**Finding the strain along [010] under uniaxial stress that gives AlInBN3 (P2_1) the wanted density**

This part looks for the strain along [010] under uniaxial stress that gives AlInBN3 (P2_1) a density of 5.41 g/cm³, within 0.01 g/cm³. All runs use MACE-MPA-0 in MACE. The settings we can compute are limited to -3.6, -2.4, -1.2 and 0 %.

To begin with, we calculate at 0 % and get 5.32 g/cm³. So far the result is too low. We know that stretching a crystal usually lowers its density, and that points the search toward -2.4 %. The run with -2.4 % gave 5.38 g/cm³.

A straight line through the last two runs reaches the target at about -3.6 %. The nearest available setting is -3.6 %, which gives 5.41 g/cm³. This meets the target of 5.41 g/cm³ within the tolerance, so no further runs are needed.

The table below lists every run from this section in the order it was carried out.

```
strain (%)  density (g/cm³)
0                      5.32
-2.4                   5.38
-3.6                   5.41
```